Calculations with PBE0 in VASP seek the volume per atom at which the band gap of BeS (zinc blende) equals 4.90 eV, within 0.01 eV. The possible settings are 13.405, 13.975, 14.425 and 15.116 Å³. Values between them were not calculated.

At 13.405 Å³, the first result is 4.63 eV. A result that is too low at an extreme setting leaves settings on one side only. The search therefore continued with 13.975 Å³. This run gave 4.73 eV. A linear estimate from the last two runs puts the target near 14.94 Å³. The closest setting is 15.116 Å³, which gives 4.90 eV. The value is within the tolerance of the target, so the search stopped.